# Crystals of four elements with a desired effective electron mass

Using the unnamed code with HSE06, we screen 12 crystals of four elements one by one for an effective electron mass of 0.63 mₑ within 0.04 mₑ. Each candidate's band gap, taken from earlier calculations, is listed in the table.

| candidate | structure | band gap (eV) |
|---|---|---|
| AlGaAg2O4 | P-3m1 | 2.248 |
| ScZnAsSe | R3m | 2.295 |
| Cd2Ge2AsP3 | C2 | 1.355 |
| AlGaCu2O4 | P2/c | 2.952 |
| ZnInCuSe3 | Cm | 0.962 |
| CdHgC2N4 | P-3m1 | 2.147 |
| MgZnC2N4 | P2/m | 3.434 |
| Cs4Sn4BrCl11 | Pm | 3.805 |
| MgMnW2O8 | P2 | 3.245 |
| YCuSO | P4/nmm | 2.682 |
| Sc2Ga2InN5 | C2/m | 3.164 |
| Ca2GaAgTe4 | I-42m | 2.088 |

Earlier results show that crystals of four elements with a larger band gap mostly have a larger effective electron mass. The selection follows this trend.

We start with Cd2Ge2AsP3, whose effective electron mass comes out as 0.09 mₑ. This is too low, so a crystal with a larger band gap follows: AlGaAg2O4 (2.248 eV), giving 0.63 mₑ. This crystal meets the target of 0.63 mₑ, ending the search after two runs.